### Crystals that contain carbon: a search on density

This page tracks a search among 10 crystals that contain carbon. The goal is a density of 13.19 g/cm³, give or take 0.30 g/cm³. Candidates are calculated one by one with r2SCAN+rVV10+SOC in the unnamed plane-wave code. Known values of mean atomic mass for the candidates:

<table>
<tr><th>candidate</th><th>structure</th><th>mean atomic mass (u)</th></tr>
<tr><td>Hf3C2N</td><td>I4/mmm</td><td>95.6</td></tr>
<tr><td>Ti3C2N</td><td>I4/mmm</td><td>30.3</td></tr>
<tr><td>Hf4CN3</td><td>I4/mmm</td><td>96.0</td></tr>
<tr><td>Ti4CN3</td><td>I4/mmm</td><td>30.7</td></tr>
<tr><td>WSiC2</td><td>P6_3mc</td><td>59.0</td></tr>
<tr><td>V6BC3</td><td>Amm2</td><td>35.2</td></tr>
<tr><td>TaNbC2</td><td>P-6</td><td>74.5</td></tr>
<tr><td>Si2Sn3C3</td><td>P3m1</td><td>56.0</td></tr>
<tr><td>MoSiC2</td><td>P6_3mc</td><td>37.0</td></tr>
<tr><td>Zr4CN3</td><td>I4/mmm</td><td>52.4</td></tr>
</table>

Among crystals that contain carbon, a higher mean atomic mass mostly goes with a higher density. This comes from earlier results. It helps us pick the next candidate.

The search begins with Zr4CN3, which gives 7.10 g/cm³.

This is too low. So we pick a crystal with a higher mean atomic mass: Hf4CN3, at 96.0 u. It gives 13.60 g/cm³.

A linear estimate from the last two points suggests a mean atomic mass near 93.2 u. The closest remaining crystal is Hf3C2N, at 95.6 u. The result is 13.13 g/cm³.

This is the crystal the search was after. It took three runs to find it.